**Adjusting the strain along [0001] under uniaxial stress to obtain a target Fermi velocity for FeCoNi (P3m1)**

We searched for the strain along [0001] under uniaxial stress that brought the Fermi velocity of FeCoNi (P3m1) to 2.325 ×10⁵ m/s, within 0.010 ×10⁵ m/s, using PBEsol calculations performed with VASP 6.6.1. The grid of settings comprised -3, -1.5, 0, +1.5 and +3 % only.

The first run, at -1.5 %, gave 2.346 ×10⁵ m/s. The value was too high. To establish which way to proceed, a second run was carried out at +1.5 %, with the result 2.498 ×10⁵ m/s. Since the previous step went the wrong way, a run at -3 %, on the opposite side, was carried out. It yielded 2.321 ×10⁵ m/s. The value was within the tolerance, and the search was complete after three runs.